## Search over biaxial strain in the (0001) plane for a prescribed band gap of YScGaN3 (P3m1)

At which biaxial strain in the (0001) plane does the band gap of YScGaN3 (P3m1) come to 0.753 eV within 0.006 eV? This was determined from a series of PBEsol calculations performed with Quantum ESPRESSO 7.5. All calculations used structures that had been relaxed beforehand with PBE. Runs are available at -3, -2, -1 and 0 % and at no other settings.

A calculation at 0 % gives a value of 0.783 eV. Since the first run was made at an extreme setting and the value obtained was too high, the remaining settings all lie on one side. Of these, -1 % is the next, and it gives 0.752 eV. As this falls within the tolerance, the search stops, having taken two runs in total.